This search looked for a crystal among 14 crystals that contain gallium with a volume per atom of 18.696 Å³, within 0.500 Å³. The volume per atom was computed one candidate at a time, with MACE-MPA-0 in MACE. The table below gives the mean atomic mass of every candidate, which was known before the search.

```json
[
  {"candidate": "Zr3Ga2 (P4/mbm)", "mean atomic mass (u)": 82.6},
  {"candidate": "GaIn2Te3 (C2/m)", "mean atomic mass (u)": 113.7},
  {"candidate": "TbGaAs (P-6m2)", "mean atomic mass (u)": 101.2},
  {"candidate": "Al4GaBiAs4 (R3m)", "mean atomic mass (u)": 68.6},
  {"candidate": "AlGaIn2As2N2 (Pm)", "mean atomic mass (u)": 63.0},
  {"candidate": "GaTlAsP (P3m1)", "mean atomic mass (u)": 95.0},
  {"candidate": "GaAuS2 (I-42d)", "mean atomic mass (u)": 82.7},
  {"candidate": "Ga5As2P2N (R3m)", "mean atomic mass (u)": 57.4},
  {"candidate": "LaGa5Co (P4/mmm)", "mean atomic mass (u)": 78.1},
  {"candidate": "AlGa2InBi3As (Cm)", "mean atomic mass (u)": 122.9},
  {"candidate": "Ga2AsP (Cm)", "mean atomic mass (u)": 61.3},
  {"candidate": "AlGaIn2O6 (P-6m2)", "mean atomic mass (u)": 42.2},
  {"candidate": "AlGaIn2AsN3 (P3m1)", "mean atomic mass (u)": 55.4},
  {"candidate": "AlGa3InBP6 (P1)", "mean atomic mass (u)": 45.6}
]
```

Among crystals that contain gallium, a higher mean atomic mass had mostly come with a larger volume per atom in earlier results, so this trend was followed when picking candidates.

The first candidate was GaAuS2, with a calculated volume per atom of 21.799 Å³.

Since the result was above the target, I moved to a lower mean atomic mass and took AlGaIn2As2N2 (63.0 u). This gave 18.973 Å³.

This matched the target of 18.696 Å³, and the search was stopped.